At which biaxial strain in the (100) plane does the band gap of Ca2SiO4 (I4/mmm) reach 6.82 eV, within 0.01 eV? This is answered here by calculations with PBE0 in the unnamed code. Keep in mind that runs exist only for -1, 0, +1 and +2 %, so the answer must be one of these settings.

A first calculation at 0 % yields 6.90 eV.

The value is above the target. One run alone does not show the direction, so we try +2 % next and obtain 6.82 eV.

This is within the tolerance, so the search ends here.